Question: at which strain along [110] under uniaxial stress does the uniaxial stress of FeN (zinc blende) reach 2.0 GPa, within 0.4 GPa? Calculations with PBE in VASP 6.6.1 answer it. Settings are limited to -1.6, -0.8, +0.8 and +1.6 %.

The first run, at -1.6 %, gives -3.6 GPa. More stretching needs more tensile stress. With the current value too low, the next setting is +0.8 %, which yields 1.9 GPa. That is close enough to the target of 2.0 GPa, and the search stops after two runs.